Adjusting biaxial strain in the (001) plane to obtain a given volume per atom for ZrHfTi2S8 (Cmm2)

At which biaxial strain in the (001) plane does the volume per atom of ZrHfTi2S8 (Cmm2) reach 20.57 Å³, within 0.03 Å³? Calculations with GFN1-xTB in tblite are used to answer this. Calculations are available at -1, 0, +1 and +2 % and at no other settings.

The search opens with a run at 0 %, which gives 20.35 Å³.

With the current result too low, the next step follows from the fact that stretching a crystal usually gives it more volume. That step is +2 %, and its value is 20.80 Å³.

According to a straight line through the two most recent results, the target lies at about +1.0 %. Since the nearest setting available is +1 %, the next run is made there and gives 20.57 Å³.

Here the result agrees with the target of 20.57 Å³ to within the tolerance, and the search closes after three runs.